## Screening crystals that contain strontium by shear modulus

We are looking among 8 crystals that contain strontium for one with a shear modulus of 42.3 GPa, give or take 1.0 GPa. Candidates are calculated one by one with CHGNet 0.3.0 in the chgnet package. We already have the mean nearest-neighbour distance of every candidate from earlier calculations. The table sums it up.

| candidate | mean nearest-neighbour distance (Å) |
|---|---|
| Sr4MnCuO6 (C2/m) | 2.135 |
| SrCdO2 (P4/mmm) | 2.331 |
| Sr3FeTeO7 (I4mm) | 2.139 |
| Sr3PbO (Pm-3m) | 2.825 |
| SrTiAl2O6 (P4/mmm) | 1.982 |
| SrRuO3 (cubic perovskite) | 2.157 |
| SrNbO3 (cubic perovskite) | 2.213 |
| Sr2NbSnO6 (P4/mmm) | 2.217 |

For crystals that contain strontium, earlier results point to a trend: as the mean nearest-neighbour distance goes up, the shear modulus mostly goes down. So a larger mean nearest-neighbour distance suggests a lower shear modulus, and we pick accordingly.

We start with Sr3PbO. Its shear modulus is 16.3 GPa. That is too low, so we move to a crystal with a smaller mean nearest-neighbour distance: SrCdO2, at 2.331 Å. It gives 27.6 GPa. Below target, so on to Sr3FeTeO7, where the mean nearest-neighbour distance is smaller (2.139 Å). It gives 41.6 GPa. The search is done, since this crystal is the match. Total: three runs.